The goal is a minimum direct gap of 8.975 eV, within 0.020 eV, for Ca3MgF8 (Cmmm). The setting to adjust is the biaxial strain in the (010) plane, and each run uses HSE06@PBE in GPAW. Before these calculations, the structures had been relaxed with another method, PBE. You may choose from -3, -2, -1 and 0 %, and no other settings are possible.

We start at 0 % and obtain 8.647 eV.
Since the starting setting was an extreme one and its result came out too low, the search can only move in one direction. Trying −1 % gives 8.772 eV.
A straight line through the last two runs reaches the target at about −2.6 %. The nearest available setting is −3 %, which gives 8.986 eV.
With this, the result is within the tolerance and we stop after three runs.